# The pressure needed for a chosen mean nearest-neighbour distance in ZrC (rock salt)

The question is at which pressure the mean nearest-neighbour distance of ZrC (rock salt) reaches 2.3419 Å, within 0.0010 Å. We answer it with PBE calculations in VASP. The settings we can actually compute are 0, 2, 4 and 6 GPa, and no others.

Run one, at 0 GPa: 2.3553 Å. We are too high at the moment. We know that pressure usually brings the atoms closer together. That points to 2 GPa, which gives 2.3484 Å. A linear estimate through the last two runs points to about 3.9 GPa. We run the nearest setting, 4 GPa, and obtain 2.3417 Å. The result matches 2.3419 Å within the tolerance, which ends the search after three runs.

The following table puts the runs described above side by side, in the sequence they were made.

| pressure (GPa) | mean nearest-neighbour distance (Å) |
|---|---|
| 0 | 2.3553 |
| 2 | 2.3484 |
| 4 | 2.3417 |